Which biaxial strain in the (0001) plane brings ZrTi2MoN4 (R3m) to the wanted mean nearest-neighbour distance

To find the biaxial strain in the (0001) plane at which the mean nearest-neighbour distance of ZrTi2MoN4 (R3m) comes to 2.1494 Å (within 0.0005 Å), I did a series of PET-MAD-S 1.6 calculations with UPET 0.3.1. Keep in mind that the calculations can only be done at -1.5, -1, -0.5 and 0 %.

First I tried -0.5 % and got 2.1527 Å. With the current value too high, and given that stretching a crystal usually moves its atoms apart, the sensible next step was -1.5 %. It produced 2.1451 Å. From a linear estimate through the last two runs, the target should be at about -0.93 %. At -1 %, the nearest available setting, the result was 2.1495 Å. That was close enough, so the search ended after three runs.